## Setting the volume per atom of Si2Sn3C3 (Amm2) through the pressure

Which pressure brings the volume per atom of Si2Sn3C3 (Amm2) to 16.95 Å³? We accept anything within 0.08 Å³. To find out, we run PET-OMAD-S in UPET 0.3.1. Nothing between the listed points is computed. The available settings are 0, 3, 6 and 9 GPa.

First try: 9 GPa. That gives 16.03 Å³.
The value came out too low. What we know is that pressure lowers the volume per atom. So 3 GPa is the sensible next step. It gives 17.00 Å³.
This meets the target 16.95 Å³ within the tolerance. No more runs are needed.